Problem: at which biaxial strain in the plane normal to [001] does the volume per atom of TiAl (P4/mmm) reach 16.23 Å³, within 0.04 Å³? Calculations with PBE in the unnamed plane-wave code answer this. Results can be obtained for -4.26, -3.22, -3.08, -1.83, -0.52, 0, +1.05 and +3.36 %, and for no other settings.

Starting at -3.22 %, the result is 15.70 Å³. Here the value is too low. It is known that stretching a crystal usually gives it more volume, so -1.83 % is chosen next. The run gives 15.94 Å³. By a linear estimate from the last two runs, the target lies near -0.15 %. The closest setting available, 0 %, gives 16.25 Å³. Here the result meets the target of 16.23 Å³ within the tolerance, and the search is finished.